Finding a target transverse speed of sound among crystals of space group I4_1md

Which of 9 crystals of space group I4_1md has a transverse speed of sound of 3.334 km/s, within 0.070 km/s? This is answered by calculating the transverse speed of sound of one candidate at a time, with SevenNet-0 in SevenNet 0.13.0.

Listed below is the volume per atom for each candidate, known from calculations carried out earlier.

| candidate | volume per atom (Å³) |
|---|---|
| CrMoB2 | 9.4 |
| RuWO4 | 11.5 |
| NbAs | 18.0 |
| NbN | 11.1 |
| YTaO4 | 13.6 |
| Al2TeS2 | 26.5 |
| TiSiO4 | 9.3 |
| TaN | 11.0 |
| NbP | 16.2 |

Among crystals of space group I4_1md, earlier results suggest that the transverse speed of sound mostly falls as the volume per atom rises. The search uses this to choose the next candidate.

NbN is calculated first, with a result of 4.242 km/s. Too high, so the next choice is NbP, whose volume per atom is larger (16.2 Å³). The result is 3.288 km/s. With this result the search is complete. It took two runs in total.